Which of 14 films that contain mercury has an electron affinity of 4.16 eV, within 0.05 eV? The electron affinity is calculated for one candidate at a time, with HSE06 in VASP. The crystal structures had been relaxed with r2SCAN before these calculations. The band gap of every candidate is known from earlier calculations. It is listed in the following table.

```
candidate	crystal structure	film	band gap (eV)
ZnHgTeSe(11-20)	R3m	8.6 Å	1.8
HgSe(11-20)	wurtzite	8.9 Å	1.5
ZnHgSeS(11-20)	R3m	4.0 Å	2.8
Ag2HgGeSe4(100)	I-42m	11.8 Å	1.5
CdHgSeS(11-20)	P3m1	4.2 Å	2.7
GaHgSbTe(11-20)	R3m	11.1 Å	1.2
ZnHg2Te3(010)	Imm2	13.8 Å	1.3
MgHg2Te2S(11-20)	P3m1	8.9 Å	1.8
HgS(110)	zinc blende	16.6 Å	1.1
ZnCd2Hg3Te3S3(010)	Cm	19.5 Å	0.9
CdHg4S5(100)	Imm2	6.2 Å	1.9
Hg5TeSe4(100)	I-4m2	6.6 Å	1.3
ZnHgSe2(11-20)	P3m1	8.3 Å	2.1
ZnHgS2(10-10)	P6_3mc	10.2 Å	1.7
```

The search was guided by earlier results for films that contain mercury. In these, the electron affinity is mostly smaller where the band gap is larger.

CdHg4S5(100) is calculated first. Its electron affinity comes out as 4.30 eV.

The result is too high. The next crystal, ZnHgSe2(11-20), has a larger band gap of 2.1 eV. It yields 4.14 eV.

This is the crystal that was looked for. No further crystals were checked.